PBE calculations in CP2K, one candidate at a time, are used to find which of 10 crystals that contain aluminium has a minimum direct gap of 1.6 eV to within 0.1 eV.

The candidates and their volumes per atom, as found in earlier calculations, are as follows.

```
candidate         structure  volume per atom (Å³)
AlBiO3     cubic perovskite                 10.99
Al2AsP                 P3m1                 22.22
AlInP2                P-4m2                 23.58
La2LuAlO6                R3                 14.27
LiAlS2                 Pmmm                 21.66
AlInAsP                P3m1                 25.05
ScAlInN3               Imm2                 11.14
Al5GaAsP5                Cm                 21.37
Al2InN3               P-3m1                 10.00
ScAlSi2O7                C2                 10.72
```

Among crystals that contain aluminium, a larger volume per atom has mostly gone with a smaller minimum direct gap in earlier results. The search uses this to pick candidates. Starting with La2LuAlO6: 4.3 eV. Too high. AlInAsP, whose volume per atom is 25.05 Å³, is larger in volume per atom and gives 0.6 eV. From the last two results on a straight line, the target lies at about 22.14 Å³ in volume per atom. The run on Al2AsP (22.22 Å³) gives 1.9 eV. Drawing a straight line through the last two results gives about 22.87 Å³ for the volume per atom. Of those left, AlInP2 (23.58 Å³) is nearest: 1.6 eV. This crystal is the one that was looked for, and the search ends.